Using PBEsol in GPAW, we calculate the formation energy of one candidate after another from 12 crystals of space group R3 until one comes within 0.09 eV/atom of −1.47 eV/atom. Previous calculations provide the volume per atom of each candidate, and the table below gathers them together.

<table>
<tr><th>candidate</th><th>volume per atom (Å³)</th></tr>
<tr><td>Si14GeSn</td><td>18.8</td></tr>
<tr><td>CaTiSb2S6</td><td>22.9</td></tr>
<tr><td>ScIn3O6</td><td>12.4</td></tr>
<tr><td>Nb3V3GaGe</td><td>15.0</td></tr>
<tr><td>Pt3TeO6</td><td>12.9</td></tr>
<tr><td>ScGa3O6</td><td>10.4</td></tr>
<tr><td>TiCd2SnO6</td><td>12.3</td></tr>
<tr><td>GaIn3S6</td><td>20.9</td></tr>
<tr><td>Li2WGeTe6</td><td>25.7</td></tr>
<tr><td>TiRu2BiO6</td><td>11.5</td></tr>
<tr><td>ScAl3O6</td><td>9.3</td></tr>
<tr><td>Pt4Bi5P3</td><td>21.3</td></tr>
</table>

The choice is guided by earlier results for crystals of space group R3, in which those with a larger volume per atom mostly have a higher formation energy as well.

1. Starting with Pt3TeO6, we obtain a formation energy of −0.26 eV/atom.
2. The result is above the target. We therefore move to a smaller volume per atom and take ScAl3O6 (9.3 Å³), which gives −3.16 eV/atom.
3. From the last two results, a straight line suggests a volume per atom of about 11.4 Å³. The remaining candidate closest to this is TiRu2BiO6 (11.5 Å³), giving −1.43 eV/atom.

This is the crystal that was sought, so the search stops after three runs.